The goal is a crystal with a minimum direct gap of 5.71 eV, within 0.20 eV, from a pool of 11 crystals that contain barium. Calculations with HSE06@PBE, run in GPAW, check the candidates one by one. The atomic positions and cell shapes were taken from PBEsol relaxations done beforehand.

The following table lists the known mean atomic mass of each candidate.

```
candidate,structure,mean atomic mass (u)
Ba2Hf7O16,R-3,71.2
Ba2CdHgTe4,Pmn2_1,137.3
BaBiBrO2,I4mm,91.6
Ba2LaTaO6,C2/m,69.1
Cs2Ba2BrCl5,Cmmm,79.8
BaCdBiF,P4/nmm,119.4
BaTeO3,P2_1/m,62.6
BaICl,P4/nmm,99.9
BaCa2F6,P-3m1,36.8
BaHf2PbO6,P4/mmm,79.8
BaTlSiH,P3m1,92.7
```

Earlier results for crystals that contain barium show that those with a higher mean atomic mass mostly have a smaller minimum direct gap. This guides the choice of the next candidate. We begin with BaICl. Its minimum direct gap comes out as 4.50 eV. The value falls short, which calls for a lower mean atomic mass. Next comes BaBiBrO2, with 91.6 u, and it yields 3.71 eV. Contrary to the rule of thumb, BaBiBrO2 lands further from the target, a sign that mean atomic mass alone does not decide the outcome. We go on. Since the result is too low, the search turns to Ba2Hf7O16, whose mean atomic mass is lower at 71.2 u. Its result is 6.10 eV. That is too high, so the next candidate should have a higher mean atomic mass: Cs2Ba2BrCl5, at 79.8 u. It gives 5.71 eV. That is close enough to the target to end the search, after four runs, with this crystal.